**What thickness of a film with (11-20) faces brings the electron affinity of MgZnO2 (P3m1) to a target value**

To find the thickness of a film with (11-20) faces at which the electron affinity of MgZnO2 (P3m1) comes to 2.98 eV (within 0.01 eV), I ran HSE06 calculations in VASP 6.6.1. Structures came from an earlier relaxation with r2SCAN. As for the grid, it covers 4.9, 6.5, 8.2 and 9.8 Å and nothing in between, since no other settings could be run.

Starting at 9.8 Å, the result is 3.05 eV. With the first run at the end of the range already too high, the search could only move one way. Running 6.5 Å gave 2.98 eV. That matches 2.98 eV within tolerance, so the search is done.